**Which of the crystals that contain hafnium has the wanted bulk modulus**

We are looking for a bulk modulus of 241.55 GPa, within 5.00 GPa, among 11 crystals that contain hafnium. The bulk modulus is calculated for one crystal at a time, with PET-OMat-S in UPET. We start from the formation energy of the candidates, which earlier calculations provide:

```
candidate   structure  formation energy (eV/atom)
HfW3Si3Ge          Pm                      −0.093
HfCoCu2Se4      I-42m                      −0.435
Hf2CrMoN4        P4mm                      −1.084
ZrHf3Ti2N6         Pm                      −1.786
Hf4Cr2CN        P-3m1                      −0.463
ScHfNi4         F-43m                      −0.502
HfCrCN           P3m1                      −0.507
HfTi2WSi4          Pm                      −0.582
Hf3Al2W3C4      P-3m1                      −0.458
HfNb           P2_1/m                       0.065
HfPdSi2        Pmc2_1                      −0.483
```

Among crystals that contain hafnium, a higher formation energy has mostly gone with a lower bulk modulus in earlier results, which tells us where to look. We start with HfNb, which gives 116.69 GPa. Since the result is too low, Hf2CrMoN4 comes next. Its formation energy of −1.084 eV/atom is lower. The calculation gives 240.00 GPa. This crystal fits the target, and the search is done.